Which biaxial strain in the (10-10) plane gives Ru (hcp) the desired in-plane stress

The goal is an in-plane stress of 12.1 GPa for Ru (hcp), within 1.0 GPa. We vary the biaxial strain in the (10-10) plane and calculate with GFN1-xTB in tblite. Calculations are available only at -3, -1.5, +1.5 and +3 %.

We start at -3 %. This gives -17.4 GPa. The current result is too low. It is known that more stretching needs more tensile stress. The search therefore moves to -1.5 %, which gives -8.0 GPa.

A straight line through the last two runs reaches the target at about +1.7 %. The nearest available setting is +1.5 %. It gives 6.6 GPa. A linear estimate from the last two runs gives about +2.6 %. We run at +3 %, the closest setting, and obtain 11.8 GPa. This value is close enough to 12.1 GPa. The search is complete after four runs.